Which of 12 crystals that contain zirconium has a bulk modulus of 239 GPa, within 5 GPa? To find out, we calculate the bulk modulus of one candidate after another with PET-OMat-S in UPET. The table below gives the formation energy of the candidates, as obtained in earlier calculations.

```
candidate,structure,formation energy (eV/atom)
ZrV2MoSi4,Pmm2,-0.289
ZrHf2C2N,C2/m,-1.319
LiZrSiP,P4/nmm,-0.866
ZrTaC,P3m1,-0.589
ZrHfV2H8,R-3m,-0.342
Zr8C3N5,C2/m,-1.525
TbYZr2Cu4Ru4,P3m1,-0.248
ZrHfSi3,Cc,-0.574
ZrTi2CN2,P3m1,-1.465
ZrNb4VN6,P3m1,-1.074
Zr5SnN8,F-43m,-1.306
Zr3HfTiN5,Imm2,-1.786
```

Since earlier results for crystals that contain zirconium show that a higher formation energy mostly goes with a lower bulk modulus, the formation energy serves as a guide in this search.

The search begins with ZrTaC. Its calculated bulk modulus is 167 GPa.

To bring the value up, we go to a lower formation energy. The candidate Zr5SnN8, at −1.306 eV/atom, gives 186 GPa.

This is too low, so a crystal with a lower formation energy is next: Zr3HfTiN5, whose formation energy is −1.786 eV/atom. It gives 242 GPa.

The search is complete after three runs, with this crystal as the result.